# Finding the share of Zn replaced by Mg that gives Zn2SiGeN4 (P2_1) the wanted formation energy

For Zn2SiGeN4 (P2_1), I look for the share of Zn replaced by Mg that brings the formation energy to -1.034 eV/atom, with a tolerance of 0.020 eV/atom. Each run is an r2SCAN calculation in VASP 6.6.1. The settings at which I am able to carry out runs are 25, 50, 75 and 100 %.

I start with a run at 75 % and obtain -0.995 eV/atom.

Since the result lies above the target and one run says nothing about the direction, I add a run at 100 %, which gives -1.097 eV/atom.

The search ends without a match. 75 % and 100 % are neighbouring settings whose results bracket -1.034 eV/atom, yet both miss the tolerance. I report 75 % as the closest, at -0.995 eV/atom, and a linear interpolation puts the target near 85 %.